**Choosing the biaxial strain in the (110) plane for Ag (fcc) to reach a set volume per atom**

For Ag (fcc), the aim is a volume per atom of 17.817 Å³ within 0.020 Å³. The biaxial strain in the (110) plane is varied, and each setting is calculated with HSE06 in the unnamed plane-wave code. We were able to run the calculations at -1.5, -0.75, 0, +0.75 and +1.5 %, and at no other settings.

Starting at 0 %, we obtain 17.727 Å³.

With the value too low, the choice of the next setting follows from the fact that stretching a crystal usually gives it more volume. Accordingly, +0.75 % is tried next, and it yields 17.811 Å³.

That meets the target: at +0.75 %, the value is 17.811 Å³.